## Which of the crystals that contain titanium has the wanted formation energy

Among 9 crystals that contain titanium, which one has a formation energy of -0.407 eV/atom (within 0.040 eV/atom)? We compute candidates singly with r2SCAN in the unnamed plane-wave code.

From earlier calculations we already know the mean nearest-neighbour distance of every candidate. The table collects these values.

```
candidate          mean nearest-neighbour distance (Å)
Ti2Ni (P-3m1)                                     2.58
TiNiSi4 (R-3m)                                    2.35
Ti2NbRu4W (Pmmm)                                  2.65
Ti3AlRu8 (R3m)                                    2.65
TiCu4Ag (F-43m)                                   2.55
HfTiO4 (P2/c)                                     1.95
Ti3Co3SiGe2 (P-6)                                 2.40
TiVSi (P4/nmm)                                    2.47
TiMoN2 (P4/mmm)                                   2.14
```

We let earlier results guide the choice: for crystals that contain titanium, the formation energy is mostly higher where the mean nearest-neighbour distance is larger.

We start with TiMoN2, which gives -1.049 eV/atom. Since the value is too low, we choose Ti3Co3SiGe2, with a larger mean nearest-neighbour distance of 2.40 Å, and obtain -0.612 eV/atom. Fitting a straight line to the last two results places the target at a mean nearest-neighbour distance of about 2.52 Å. TiCu4Ag, at 2.55 Å, is the closest of those left, and its result is -0.037 eV/atom. A straight line through the last two results places the target at a mean nearest-neighbour distance of about 2.45 Å. Among the remaining candidates, TiVSi comes nearest, with 2.47 Å, and gives -0.408 eV/atom. With this the target -0.407 eV/atom is reached, and this crystal is our answer. The search uses four runs.